**Finding the biaxial strain in the (0001) plane at which AlGaCu2O4 (P-3m1) reaches a given minimum direct gap**

The question is at which biaxial strain in the (0001) plane the minimum direct gap of AlGaCu2O4 (P-3m1) reaches 1.887 eV, within 0.009 eV. I answered it with PBE calculations in VASP 6.6.1. Runs are possible only at 0, +1, +2 and +3 %.

The first setting is 0 %. The result is 1.936 eV. With the first run at the limit of the range giving a value that was too high, every remaining setting lies on one side of it. Next in line was +1 %, which gave 1.885 eV. This meets the target of 1.887 eV within the tolerance, and the search stops after two runs.